This section follows a search among 10 crystals of two elements for a band gap of 6.7 eV, within 0.3 eV, in which the candidates are calculated one at a time with revPBE+SOC in GPAW 26.7.0. All structures had first been relaxed with PBEsol, and the present calculations were carried out on these relaxed structures.

For guidance we have the mean atomic mass of each candidate, which is known in advance and given in the following table.

| candidate | structure | mean atomic mass (u) |
|---|---|---|
| NaF | rock salt | 20.99 |
| CsF | rock salt | 75.95 |
| GeTe | R3m | 100.11 |
| SiC | zinc blende | 20.05 |
| CdTe | wurtzite | 120.00 |
| RbF | rock salt | 52.23 |
| AgF | rock salt | 63.43 |
| KF | rock salt | 29.05 |
| SnC | zinc blende | 65.36 |
| GaSb | P4/mmm | 95.74 |

Earlier results for crystals of two elements show that those with a higher mean atomic mass mostly have a smaller band gap. This guides the choice among the candidates. Taking GeTe as the first candidate, we obtain a band gap of 0.3 eV. To raise the result, a crystal with a lower mean atomic mass is chosen, namely KF at 29.05 u, and it yields 6.6 eV. This meets the target 6.7 eV within the tolerance, and the search among the crystals concludes after two runs.